## Which of the crystals with the antifluorite structure has the wanted shear modulus

Which of 11 crystals with the antifluorite structure has a shear modulus of 75.6 GPa, within 4.0 GPa? We calculate the shear modulus for one candidate at a time with r2SCAN in VASP 6.6.1. The following table gives the mean nearest-neighbour distance of the candidates, taken from earlier calculations.

```json
[
  {"candidate": "Al2Pt", "mean nearest-neighbour distance (Å)": 2.555},
  {"candidate": "Sr2Si", "mean nearest-neighbour distance (Å)": 3.304},
  {"candidate": "Rh2Sb", "mean nearest-neighbour distance (Å)": 2.596},
  {"candidate": "Be2C", "mean nearest-neighbour distance (Å)": 1.874},
  {"candidate": "Rb2O", "mean nearest-neighbour distance (Å)": 2.927},
  {"candidate": "Rh2As", "mean nearest-neighbour distance (Å)": 2.466},
  {"candidate": "Rh2Bi", "mean nearest-neighbour distance (Å)": 2.669},
  {"candidate": "Ir2P", "mean nearest-neighbour distance (Å)": 2.406},
  {"candidate": "K2S", "mean nearest-neighbour distance (Å)": 3.208},
  {"candidate": "In2Au", "mean nearest-neighbour distance (Å)": 2.846},
  {"candidate": "Al2Ru", "mean nearest-neighbour distance (Å)": 2.520}
]
```

For crystals with the antifluorite structure, earlier results link a larger mean nearest-neighbour distance to a lower shear modulus in most cases. The choice of candidates follows this rule.

Starting with K2S, we get 9.8 GPa. The result falls short of the target. We pick a crystal with a smaller mean nearest-neighbour distance, In2Au at 2.846 Å, and obtain 22.4 GPa. The value is too low. Al2Pt, with a smaller mean nearest-neighbour distance of 2.555 Å, comes next and gives 44.8 GPa. This is too low, so the next candidate has a smaller mean nearest-neighbour distance: Ir2P, with 2.406 Å. It gives 103.9 GPa. A straight line through the last two results puts the target at a mean nearest-neighbour distance of about 2.477 Å. Of those left, Rh2As comes nearest (2.466 Å), and it gives 77.3 GPa. This crystal is the one that was looked for, and the search ends.